# Tuning the lattice parameter a of Rb3Bi (Fm-3m) by share of Rb replaced by K

To find the share of Rb replaced by K at which Rb3Bi (Fm-3m) had a lattice parameter a of 8.86 Å, within 0.02 Å, a series of r2SCAN calculations was run in the unnamed code. Only the settings 0, 33.3, 66.7 and 100 % were available for the runs.

The first run, at 100 %, gave 8.61 Å. At the outermost setting the value was too low. This left the settings on one side only, and of these 33.3 % was taken next. It gave 8.85 Å. The search was therefore finished, having reached 8.86 Å within the tolerance.